Search for the strain along [1-100] under uniaxial stress that sets the minimum direct gap of Ga2SeS (P3m1)

For Ga2SeS (P3m1), the strain along [1-100] under uniaxial stress is sought at which the minimum direct gap equals 1.19 eV to within 0.01 eV. Each run uses PBE+D3(BJ) in VASP. The available settings are limited to -1, 0, +1 and +2 %.

The first run, at 0 %, gives 1.10 eV.

This falls short of the target. A second run at −1 % is needed to find the direction, and it gives 1.19 eV.

This meets the target of 1.19 eV within the tolerance, and no further runs are needed.